# The volume per atom of AlBP2 (P3m1) as a function of biaxial strain in the (0001) plane

The aim is to find the biaxial strain in the (0001) plane at which the volume per atom of AlBP2 (P3m1) reaches 16.03 Å³, within 0.05 Å³. This is determined by a series of PBEsol calculations in VASP 6.6.1. Calculations are available only at the following settings: -2, -1, 0, +1 and +2 %.

The search begins at 0 %, where the result is 15.77 Å³.

The result up to this point is too low. Given that stretching a crystal usually gives it more volume, the setting +2 % is examined next. It gives 16.30 Å³.

Drawing a straight line through the two most recent points, one expects the target at roughly +1.0 %. The run at +1 %, the nearest available setting, gives 16.04 Å³.

The result lies within the tolerance, so the search is concluded.

The table that follows lists each of the runs described above, ordered as they were performed.

```
strain (%)  volume per atom (Å³)
0                          15.77
2                          16.30
1                          16.04
```